Search for the strain along [111] under uniaxial stress that brings the minimum direct gap of GaN (zinc blende) to 1.44 eV, within 0.01 eV, using PBE calculations in VASP. The available settings are 0, +0.75, +1.5 and +2.25 %. No runs are possible between or beyond them.

The first calculation, at 0 %, comes out at 1.54 eV. An end setting was used first and its value is too high. Only one side is left to search, and +0.75 % comes next, with 1.49 eV. A straight line through the last two runs reaches the target at about +1.50 %. Nearest available setting is +1.5 %, which gives 1.44 eV. Inside the tolerance, so search finished. Total: three runs.